The target is an electron affinity of 4.07 eV for GaS (single layer), with a tolerance of 0.04 eV. The biaxial strain in its plane is varied, and each setting is calculated with PBE in PySCF 2.15.1. Only the values 0, +1.5, +3 and +4.5 % can be sampled in the calculations.

The starting point is +3 %. It gives 4.34 eV. This is too high. One run does not show which way to go, so a second run is made at +4.5 %. It gives 4.59 eV. The last two runs, joined by a straight line, point to about +1.4 %. At +1.5 %, the nearest available setting, the result is 4.07 eV. This result lies close enough to the target of 4.07 eV. The search stops after three runs.